Searching among crystals of three elements for a chosen mean nearest-neighbour distance

Which of 9 crystals of three elements has a mean nearest-neighbour distance of 2.305 Å, within 0.030 Å? We answer this by calculating candidates one by one with rev-vdW-DF2 in CP2K.

The mean atomic mass of each candidate is already known and is listed below.

\begin{tabular}{lrr}
\hline
candidate & structure & mean atomic mass (u) \\
\hline
ZrHf2C3 & P-3m1 & 80.71 \\
Re4Te7S & Cm & 139.17 \\
GeSnTe2 & Pmn2\_1 & 111.63 \\
GaInN2 & P-4m2 & 53.14 \\
SnBi2Te4 & I-4m2 & 149.58 \\
Pb2SeS & P4mm & 131.36 \\
Zr2HfN3 & P-3m1 & 67.16 \\
TiSeS & R3m & 52.97 \\
Hf2PN & R-3m & 100.49 \\
\hline
\end{tabular}

The choice is guided by a trend seen in earlier results for crystals of three elements: a higher mean atomic mass mostly comes with a larger mean nearest-neighbour distance.

We begin with SnBi2Te4, which gives 3.167 Å. Since the result is too high, we move to Zr2HfN3, whose mean atomic mass of 67.16 u is lower. Its result is 2.256 Å. A straight line through the last two results puts the target at a mean atomic mass of about 71.59 u. Of the remaining candidates, ZrHf2C3 comes nearest with 80.71 u, and it gives 2.322 Å. This crystal is the one we were looking for, found after three runs.